### Picking one of the point defects in crystals that contain hydrogen by its substitution energy

The task is to find, among 8 point defects in crystals that contain hydrogen, a crystal with a substitution energy of 1.722 eV give or take 0.200 eV. We work through the candidates one by one, using PET-OMat-S in UPET. For each candidate, the change in volume per atom is already known from earlier calculations. The values are collected in the following table.

```
candidate	crystal structure	defect	change in volume (%)
BaGa2H2	P-3m1	Al-doped, cell of 30 atoms	0.313
Ca2ZnGe3H2	Pm	Rb-doped, cell of 32 atoms	3.733
BaH2	Pnma	Sr-doped, cell of 24 atoms	-2.620
CaH2	Pnma	Bi-doped, cell of 24 atoms	1.281
CrH2	fluorite	Sn-doped, cell of 24 atoms	14.029
Zr4H7O	P-43m	Sc-doped, cell of 24 atoms	-0.352
HfTiH4	R-3m	Fe-doped, cell of 24 atoms	-2.670
LiH	R-3m	Pb-doped, −2.4% biaxial strain in the (111) plane, cell of 32 atoms	8.026
```

When choosing among point defects in crystals that contain hydrogen, it helps that a larger change in volume per atom has mostly gone with a higher substitution energy in earlier results for such crystals. We let this guide the search.

Our first calculation is for Al-doped BaGa2H2, with a result of 0.199 eV. That is too low, so next we take a crystal with a larger change in volume per atom: Rb-doped Ca2ZnGe3H2, whose change in volume per atom is 3.733 %. It gives 1.829 eV. With that, this crystal meets the target of 1.722 eV, and no further candidates need checking.